### Crystals of two elements: locating a crystal with a chosen minimum optical phonon frequency

We look among 13 crystals of two elements for one with a minimum optical phonon frequency of 202.43 cm⁻¹, within 10.00 cm⁻¹. The minimum optical phonon frequency is calculated for one candidate at a time, with AM05 in VASP.

The known mean atomic masses of the candidates are as follows.

```
candidate     structure  mean atomic mass (u)
LaPd3        Cu3Au type                 114.5
Mo2C          CdI2 type                  68.0
WSi2             I4/mmm                  80.0
SnO2             rutile                  50.2
LuH2           fluorite                  59.0
Al3Ru2            P-3m1                  56.6
Ir3Pb        Cu3Au type                 196.0
CoSi2          fluorite                  38.4
CdTe           wurtzite                 120.0
Mg2Ge      antifluorite                  40.4
InAu2            I4/mmm                 169.6
Si7Ge              Pmm2                  33.7
HfNb3            P4/mmm                 114.3
```

Among crystals of two elements, those with a higher mean atomic mass mostly have a lower minimum optical phonon frequency, according to earlier results. The search uses this trend.

A first calculation, for CdTe, gives 27.93 cm⁻¹. Below the target, the search moves to a lower mean atomic mass and takes Mo2C (68.0 u). This gives 203.75 cm⁻¹. The tolerance is met. The search is complete after two runs.